Finding the thickness of a film with (11-20) faces that gives GeC (R-3m) the wanted work function

Question: which thickness of a film with (11-20) faces brings the work function of GeC (R-3m) to 4.50 eV, within 0.01 eV? We use PBE calculations in GPAW 26.7.0 to find out. You can run the calculation at 4.9, 6.5, 8.1 and 9.8 Å, but at no other setting.

We start at 8.1 Å. The result is 4.53 eV. The result is above the target. To find the direction, we run at 4.9 Å. This gives 4.67 eV. Wrong direction. We go to the other side, to 9.8 Å, and get 4.50 eV. This is close enough to 4.50 eV. We stop after three runs.